Our goal: tune the biaxial strain in the (001) plane until the strain normal to the plane of Ba2SnPbO6 (P4/mmm) comes to 0.6 %, to within 0.1 %. Each run is an r2SCAN calculation done in VASP. Keep in mind that runs are possible only at -1, -0.5, +0.5 and +1 %, and at no other setting.

A first run at +1 % gives -0.6 %.

The result is too low. It helps to recall that a crystal that is stretched in a plane usually gets thinner across it. Following that, we try -0.5 %, which gives 0.3 %.

Putting a straight line through the last two results puts the target at roughly -1.00 %. The closest setting is -1 %, and there we get 0.6 %.

This result is close enough to the target of 0.6 %, which ends the search.